We look for the strain along [0001] under uniaxial stress at which InFeO3 (R32) has a density of 6.00 g/cm³, within 0.01 g/cm³, and run SevenNet-0 calculations in SevenNet to find it. Runs exist only at the following settings: -1.5, 0, +1.5 and +3 %.

We start at +1.5 % and obtain 6.04 g/cm³.

The value so far is too high. Since stretching a crystal usually lowers its density, the search moves to +3 %, which gives 6.00 g/cm³.

The result is close enough to the target, and no further run is needed.